Our aim is to find the biaxial strain in the (0001) plane at which Zn3GeO4 (R3m) has a band gap of 0.97 eV, within 0.01 eV. To this end we carry out a series of LAK calculations in VASP. Before these calculations were made, the crystal structures had been relaxed with a different method, r2SCAN+rVV10. Here the choice is limited: a run can be performed at 0, +0.5, +1 and +1.5 %, and at no other setting.

At +0.5 %, the first calculation gives a value of 0.91 eV.

The value is below the target, but from one run alone we cannot tell in which direction to go. A second run at +1 % gives 0.85 eV.

By a linear estimate from the last two runs, the target should lie at about 0.00 %. The run at 0 %, the nearest setting available, gives 0.96 eV.

This meets the target of 0.97 eV within the tolerance, which brings the search to an end.